## Finding a crystal with a set density among crystals that contain silicon

Question: which of 11 crystals that contain silicon reaches a density of 10.475 g/cm³, within 0.300 g/cm³? I compute candidates one by one using PET-OMAD-S in UPET. For guidance, here is the mean atomic mass of each candidate, known beforehand.

\begin{tabular}{lr}
\hline
candidate & mean atomic mass (u) \\
\hline
ZrSiO4 (I4\_1/amd) & 31 \\
SiGe2Sb4 (P2\_1/m) & 94 \\
SiPbC2 (P6\_3mc) & 65 \\
SrPt2Si (P6\_222) & 126 \\
Si3Ge (R3) & 39 \\
ScCuSi (P-62m) & 46 \\
W2Si3C5 (R3m) & 51 \\
W3Si (Pm-3n) & 145 \\
CoMoSi (Amm2) & 61 \\
CrSi (P2\_13) & 40 \\
SrAl2Si2 (P-3m1) & 40 \\
\hline
\end{tabular}

I rely on a trend from earlier results for crystals that contain silicon: those whose mean atomic mass is higher mostly have a density that is higher.

My first run is for CoMoSi. The density is 8.434 g/cm³. The result is below the target. Next is SiGe2Sb4, whose mean atomic mass is higher at 94 u. It gives 4.934 g/cm³. The run for SiGe2Sb4 goes against the tendency. Other factors besides the mean atomic mass matter. Since the value falls short, I move to a higher mean atomic mass and choose W3Si (145 u). The result is 16.342 g/cm³. Fitting a straight line to the last two results gives a mean atomic mass of about 119 u. The nearest candidate left is SrPt2Si, at 126 u, which gives 10.595 g/cm³. This crystal fits the requirement. Search complete.